# Which biaxial strain in the (0001) plane gives BP (P6_3/mmc) the band gap I want

The question here is which biaxial strain in the (0001) plane gives BP (P6_3/mmc) a band gap of 0.558 eV, within 0.005 eV. I calculated it with LDA in Quantum ESPRESSO. All structures come from an earlier relaxation with r2SCAN+rVV10. The only settings available for runs are -1.5, -0.75, 0, +0.75 and +1.5 %.

I started at 0 %, which gives 0.595 eV. Too high so far. With only one point the direction is unclear, so the second run is at +1.5 %, giving 0.638 eV. From a linear estimate over the last two runs, the target should be near -1.29 %. The nearest setting I can use is -1.5 %: 0.547 eV. Between -1.5 % and 0 % lies the target, so -0.75 % is next: 0.571 eV. Result of the search: no setting fits. 0.558 eV falls between the results for the neighbouring settings -1.5 % and -0.75 %, outside the tolerance of both. Closest is -1.5 % (0.547 eV). A straight line through the two results crosses the target at about -1.16 %.